Target for Al2O3 (corundum): an energy above the undeformed crystal of 4.1 meV/atom, within 0.3 meV/atom. I change the shear strain ε_xz and calculate each setting with LDA in the unnamed plane-wave code. For this, I am restricted to runs at +0.4, +0.8, +1.2, +1.6 and +2 %.

I started at +2 % and got 6.3 meV/atom.

The current value is too high, and the energy rises as the crystal is deformed further. That points me to +1.6 %, which came out at 4.1 meV/atom. Good enough: the result is within tolerance, and I made two runs in total.